The question is which of 9 crystals of space group P-43m has a density of 5.509 g/cm³, within 0.070 g/cm³. The density is calculated for one candidate at a time with PET-OMat-S+D3(BJ) in UPET 0.3.1. The table below lists the mean atomic mass, already known, for each candidate.

```
candidate	mean atomic mass (u)
Zn3CdTe4	102
GaAl3As4	56
Cd4Te3Se	114
Cd4Se3S	90
GaAl3N4	26
In4Sb3P	107
Pb4Te3Se	161
Hf3SnO8	65
BeCd3Se4	83
```

The choice draws on earlier results for crystals of space group P-43m: those with a higher mean atomic mass mostly show a higher density. First in line is Pb4Te3Se, whose density is 5.874 g/cm³. Too high. Next comes Cd4Te3Se, whose mean atomic mass is lower, at 114 u, and its result is 5.706 g/cm³. Linear estimation from the last two results suggests a mean atomic mass of about 59 u. With 56 u, GaAl3As4 is the nearest candidate left. It yields 4.096 g/cm³. A straight line through the last two results puts the target at a mean atomic mass of about 107 u. Of those left, In4Sb3P comes nearest (107 u), and it gives 5.454 g/cm³. With this result, the crystal sought has been found.